## Biaxial strain in the (100) plane and the in-plane stress of HgSnTeSe (Pm)

For HgSnTeSe (Pm), the question is which biaxial strain in the (100) plane gives an in-plane stress of 0.8 GPa within 0.1 GPa. Each run is an rVV10 calculation in the unnamed code. The answer is limited to the computed settings, which are -1.6, -0.8, +0.8 and +1.6 %.

At −1.6 %, the starting point, the result is −0.7 GPa. The value so far is too low. Since more stretching needs more tensile stress, the next run uses +0.8 %, which gives 0.4 GPa. By linear estimate from the last two runs, the target lies near +1.67 %. The run at +1.6 %, the closest setting available, gives 0.8 GPa. This value is close enough to 0.8 GPa, so no further runs are needed. Total: three runs.